The pressure at which the band gap of H5C7 (P2_1) reaches 2.412 eV, within 0.020 eV, is sought by calculations with optB88-vdW in SIESTA 5.4.2. Calculations are available for 0, 1.5, 3 and 6 GPa only.

Starting at 6 GPa, a value of 2.124 eV is obtained. A value that is too low was obtained in the first run, which used the extreme setting. Only one side is therefore left, and 1.5 GPa is run next, giving 2.405 eV. With this, the tolerance is satisfied. In total, two runs were made.